We screen 11 aluminium-doped crystals for a maximum gap near the Fermi level of 1.308 eV, with a tolerance of 0.050 eV. Each calculation uses PBE in GPAW and treats a single candidate.

For each candidate, the distance to the site's neighbours is known from previous calculations. These values are shown below.

| candidate | crystal structure | defect | mean distance to neighbours (Å) |
|---|---|---|---|
| BAs | – | Al-doped, sheet, cell of 32 atoms | 2.36 |
| GaAs | zinc blende | Al-doped, cell of 32 atoms | 2.48 |
| Si5SnC6 | Cm | Al-doped, cell of 48 atoms | 2.02 |
| Si3Sn | R3 | Al-doped, cell of 24 atoms | 2.53 |
| ZnSe | zinc blende | Al-doped, cell of 32 atoms | 2.46 |
| Si5Ge7 | P3m1 | Al-doped, cell of 36 atoms | 2.48 |
| ZrTiGe2O8 | Immm | Al-doped, cell of 36 atoms | 1.96 |
| SiC | P6_3mc | Al-doped, cell of 48 atoms | 1.99 |
| Ga3AsP2 | P3m1 | Al-doped, cell of 24 atoms | 2.40 |
| CdZnS2 | P3m1 | Al-doped, cell of 36 atoms | 2.34 |
| Zn6SeS5 | P3m1 | Al-doped, cell of 36 atoms | 2.32 |

The choice of candidates follows a trend in earlier results for aluminium-doped crystals. There, a larger distance to the site's neighbours mostly comes with a smaller maximum gap near the Fermi level. Our first candidate, Al-doped ZnSe, yields 1.109 eV. The result undershoots. A smaller distance to the site's neighbours should help, so we take Al-doped BAs (2.36 Å). It returns 1.109 eV. This falls short of the target. The next candidate has a smaller distance to the site's neighbours. We choose Al-doped Zn6SeS5, with 2.32 Å, which yields 1.269 eV. With this result inside the tolerance, the search identifies this crystal and stops.